Thickness of a film with (11-20) faces and the work function of NbN (WC type)

The task is to find the thickness of a film with (11-20) faces at which the work function of NbN (WC type) reaches 3.876 eV, within 0.010 eV. PBEsol calculations in Quantum ESPRESSO 7.5 provide the answer. The available runs cover 4.4, 5.9, 7.3 and 8.8 Å and no settings in between.

Starting at 8.8 Å, the result is 4.157 eV. The search opens at the extreme end of the range, and the result there is too high. That leaves settings on one side only. We run 5.9 Å next and obtain 4.090 eV. The step helps but does not reach the target. The next run, at 4.4 Å, gives 3.882 eV. The result lies within the tolerance, which ends the search after three runs.